We look for the strain along [001] under uniaxial stress at which ZnAl2FeNi2 (Pm) has a maximum atomic spin moment of 0.83 μB (to within 0.01 μB), using PBE in VASP 6.6.1. Runs can be performed at -1, 0, +1 and +2 %, but not at any intermediate setting.

A first run at 0 % gives 0.78 μB.

That is below the target. A second run, at -1 %, gives 0.75 μB and shows the direction.

Drawing a straight line through the latest two points puts the target near +1.7 %. At +2 %, the closest setting, the result is 0.91 μB.

We narrow the range between 0 % and +2 % with a run at +1 %, which gives 0.83 μB.

The result falls within the tolerance, and no further runs are needed.

For reference, all of these runs are collected below in the order they were carried out.

| strain (%) | max. spin moment of an atom (μB) |
|---|---|
| 0 | 0.78 |
| -1 | 0.75 |
| 2 | 0.91 |
| 1 | 0.83 |